We want the band gap of Al4InSb5 (R3m) to come to 1.110 eV, give or take 0.005 eV, by changing the pressure. Each run is a calculation with r2SCAN+rVV10 in VASP 6.6.1. Only the following settings are available for runs: 0, 1, 2 and 3 GPa.

At 0 GPa, the starting point, the result is 1.145 eV.

The result at the extreme setting exceeds the target, which leaves settings on a single side. Of these, 1 GPa is the next to run, and it returns 1.107 eV. The value falls within the tolerance, so no further runs are needed. In all, the search took two runs.